This section determines the biaxial strain in the (001) plane at which Ni3PdSi4 (Pm) has a volume per atom of 12.42 Å³, within 0.02 Å³, using LDA in VASP. For this search, the permitted settings are 0, +1, +2 and +3 % and no others.

A first run at 0 % results in 12.31 Å³.

Because stretching a crystal usually gives it more volume, a value that is too low calls for a move toward +1 %. The run there gives 12.42 Å³. With this, the search is complete after two runs.